# Finding the pressure at which SiC (zinc blende) reaches a target mean nearest-neighbour distance

Finding the pressure at which the mean nearest-neighbour distance of SiC (zinc blende) is 1.880 Å, within 0.002 Å, took several optB88-vdW calculations in CP2K, which I describe below. I should add that I can only run the calculations at 0, 5, 10 and 15 GPa and at nothing in between.

The first setting was 0 GPa, with a result of 1.894 Å. The value so far was too high, and since pressure usually brings the atoms closer together, the next setting had to lie on the side that corrects this. I chose 10 GPa, which gave 1.867 Å. From a linear estimate based on the last two runs, the target should lie near 5.2 GPa, so I went to the nearest available setting, 5 GPa, and got 1.880 Å. Since this lies within the tolerance, the search was complete after three runs.